## Locating a chosen band gap among crystals of two elements

We screen 10 crystals of two elements for a band gap of 0.80 eV, with a tolerance of 0.20 eV. Each calculation uses PBE+D3 in VASP 6.6.1 and treats a single candidate. The geometries come from an earlier relaxation with PBE. The mean atomic mass is already known for every candidate, as listed below.

| candidate | structure | mean atomic mass (u) |
|---|---|---|
| Si3N4 | P6_3/m | 20 |
| TeSe5 | P1 | 87 |
| InAg | P4mm | 111 |
| SiC | P6_3mc | 20 |
| Sn3N4 | P6_3/m | 59 |
| SiO2 | P3_121 | 20 |
| SiC | zinc blende | 20 |
| NaTl | I4_1/amd | 114 |
| SnS2 | Fd-3m | 61 |
| InAg | R-3m | 111 |

Among crystals of two elements, those with a higher mean atomic mass mostly have a smaller band gap, according to earlier results. The search uses this trend.

The search begins with SnS2. Its band gap is 1.21 eV. Since the value is above the target, we try TeSe5, with a higher mean atomic mass of 87 u. This gives 0.78 eV. It matches 0.80 eV within the tolerance. The search ends after two runs.